**Searching among crystals that contain lithium for a target band gap**

In this section I try to find which of 12 crystals that contain lithium has a band gap of 5.925 eV to within 0.200 eV, calculating the band gap of one candidate after another with optB88-vdW in SIESTA.

From earlier calculations, the mean nearest-neighbour distance is available for every candidate, as shown in the following table.

```json
[
  {"candidate": "LiYZn4Ge4", "structure": "P4mm", "mean nearest-neighbour distance (Å)": 2.6162},
  {"candidate": "LiI", "structure": "wurtzite", "mean nearest-neighbour distance (Å)": 2.7916},
  {"candidate": "Li2BeSiO4", "structure": "Pc", "mean nearest-neighbour distance (Å)": 1.7314},
  {"candidate": "LiYH2F2", "structure": "R3m", "mean nearest-neighbour distance (Å)": 2.2247},
  {"candidate": "LiScAl6", "structure": "Fm-3m", "mean nearest-neighbour distance (Å)": 2.9028},
  {"candidate": "Na2Li", "structure": "I4/mcm", "mean nearest-neighbour distance (Å)": 3.2486},
  {"candidate": "NaLiAl2O4", "structure": "C222_1", "mean nearest-neighbour distance (Å)": 1.8692},
  {"candidate": "LiAg3Cl4", "structure": "P-43m", "mean nearest-neighbour distance (Å)": 2.4713},
  {"candidate": "LiMg", "structure": "CsCl type", "mean nearest-neighbour distance (Å)": 2.9710},
  {"candidate": "LiBi", "structure": "P4/mmm", "mean nearest-neighbour distance (Å)": 3.1955},
  {"candidate": "Li2NbBiO6", "structure": "R3", "mean nearest-neighbour distance (Å)": 2.0496},
  {"candidate": "Li2TaNbO6", "structure": "C2", "mean nearest-neighbour distance (Å)": 2.0037}
]
```

Among crystals that contain lithium, previous results suggest that when the mean nearest-neighbour distance is larger, the band gap is mostly smaller, so this relation was used to select candidates.

The search begins with LiI, for which the calculation gives 4.576 eV. The value is below the target, so the search moves to a candidate with a smaller mean nearest-neighbour distance. This is LiAg3Cl4, whose mean nearest-neighbour distance is 2.4713 Å, and it gives 2.089 eV. This does not fit the rule of thumb, since the result for LiAg3Cl4 is further from the target, which means that more than the mean nearest-neighbour distance is involved, and the search continues. Because the last result is too low, Li2BeSiO4 was taken next, as its mean nearest-neighbour distance of 1.7314 Å is smaller, and the calculation gives 6.011 eV. Since this result lies within the tolerance, this crystal is the one being looked for, and the search was complete after three runs.